Target: a static permittivity of 5.3, within 0.2, among 8 crystals of space group Pmn2_1 that contain oxygen. Candidates are computed one by one using r2SCAN in the unnamed code.

Below are the minimum direct gaps of the candidates, as found in earlier calculations.

| candidate | minimum direct gap (eV) |
|---|---|
| InHO2 | 2.545 |
| Li3VO4 | 4.515 |
| Li3TaO4 | 6.248 |
| YHO2 | 5.590 |
| AlHO2 | 6.866 |
| Li3PO4 | 6.944 |
| GaHO2 | 4.100 |
| LuHO2 | 4.973 |

Earlier results for crystals of space group Pmn2_1 that contain oxygen show that those with a larger minimum direct gap mostly have a lower static permittivity, which guides the choice.

1. Starting with Li3VO4, the static permittivity comes out as 6.5.
2. Since the value is too high, we pick LuHO2 with its larger minimum direct gap (4.973 eV) and obtain 11.6.
3. With LuHO2, the value went the wrong way, which shows that the minimum direct gap is not the only factor. We go on. Since the value is too high, we pick AlHO2 with its larger minimum direct gap (6.866 eV) and obtain 9.3.
4. Above the target, hence Li3PO4 next, whose minimum direct gap of 6.944 eV is larger. Result: 5.3.

That is within tolerance. This crystal is the one looked for, and the search ends.